**Volume per atom of Ga3InAs4 (Amm2) as a function of biaxial strain in the (001) plane**

Sought: the biaxial strain in the (001) plane that gives Ga3InAs4 (Amm2) a volume per atom of 24.6 Å³, within 0.1 Å³. All runs were made with r2SCAN in GPAW. No settings other than 0, +1.5, +3 and +4.5 % were considered in the calculations.

At 0 %, the first run yields 24.2 Å³. The next run used +3 %, which gave 25.0 Å³. This setting was chosen on the side indicated by physics, since stretching a crystal usually gives it more volume and the preceding value was too low. The last two runs, joined by a straight line, place the target at about +1.5 %. At +1.5 %, the nearest setting available, 24.6 Å³ is obtained. This value lies within the tolerance, so the search was concluded after three runs.

In the table below, the runs described above are given in chronological order.

```
strain (%)  volume per atom (Å³)
0                           24.2
3                           25.0
1.5                         24.6
```